**Finding a crystal with a wanted ionisation energy among films with (11-20) faces that contain phosphorus**

We calculate the ionisation energy of 11 films with (11-20) faces that contain phosphorus with PBE in CP2K, one candidate at a time, until one comes within 0.030 eV of 5.060 eV. The geometries going into these calculations come from a prior relaxation with PBEsol.

For reference, the candidates and their band gaps from earlier calculations are:

| candidate | crystal structure | film | band gap (eV) |
|---|---|---|---|
| AlGaPN(11-20) | P3m1 | 5.3 Å | 1.08 |
| B2PN(11-20) | R3m | 5.8 Å | 1.17 |
| LiCrPBr(11-20) | P3m1 | 5.3 Å | 0.36 |
| GaAlP2(11-20) | R3m | 5.8 Å | 0.46 |
| AlBP2(11-20) | R3m | 8.8 Å | 0.43 |
| AlGaInP3(11-20) | P3m1 | 9.9 Å | 1.06 |
| TaPC2(11-20) | R3m | 6.1 Å | 0.15 |
| Al2SbP(11-20) | P3m1 | 4.1 Å | 1.70 |
| ScAl2P3(11-20) | P-6m2 | 3.6 Å | 0.54 |
| In2AsP(11-20) | R3m | 6.3 Å | 0.50 |
| Al3As2P(11-20) | P3m1 | 5.9 Å | 0.28 |

Previous results for films with (11-20) faces that contain phosphorus show ionisation energy mostly increasing with band gap, so the candidates are chosen with that in mind.

Our first calculation is for AlGaInP3(11-20), with a result of 5.402 eV.

We need to come down, so we try ScAl2P3(11-20), whose band gap of 0.54 eV is smaller. The calculation gives 5.248 eV.

Too high, so we pick a candidate with a smaller band gap. LiCrPBr(11-20) has 0.36 eV and gives 4.751 eV.

Going by a straight line through the last two points, the target should sit at a band gap of about 0.47 eV. The best match still available is GaAlP2(11-20), with 0.46 eV. Its result is 5.565 eV.

The last two results, joined by a straight line, point to a band gap near 0.40 eV. Running AlBP2(11-20), whose band gap of 0.43 eV is the nearest among those left, gives 5.069 eV.

This is the crystal we were looking for, and the search ends here.